Y2SiGeO7 (Pm): biaxial strain in the (001) plane required for a target band gap

For Y2SiGeO7 (Pm), the biaxial strain in the (001) plane giving a band gap of 4.027 eV within 0.007 eV is sought by calculation (PBEsol, VASP 6.6.1). Geometries come from an earlier relaxation with PBE. Runs can be set up at -2, -1, 0, +1 and +2 %. Intermediate settings are not possible.

Starting at +1 %, the result is 4.045 eV.

Too high. One run does not show which way to go, so a second run at -1 %: 4.090 eV.

A straight line through the last two runs reaches the target at about +1.8 %. Nearest available setting +2 %: 4.011 eV.

+1 % and +2 % are adjacent settings. The target 4.027 eV lies between their results, but neither is within tolerance. Closest: +2 %, with 4.011 eV. Linear interpolation between the two reaches the target at about +1.5 %.